At which biaxial strain in the (0001) plane does the maximum atomic spin moment of VSn2Se3S3 (P3m1) reach 1.21 μB, within 0.01 μB? We answer this with LDA calculations in CP2K. The geometries were taken from an earlier relaxation carried out with PBE+D3(BJ). The calculations are limited to a fixed set of settings, namely -3, -2, -1 and 0 %.

We start at 0 %, which gives 1.44 μB. Next came -2 %, which gave 1.32 μB. It was chosen because the first run, made at the outermost setting, had produced a value that was too high, leaving only the settings on one side. A linear estimate through the two most recent results points to about -3.8 %. At -3 %, the nearest setting available, we get 1.21 μB. This is close enough to the target of 1.21 μB, within the tolerance, and the search ends after three runs.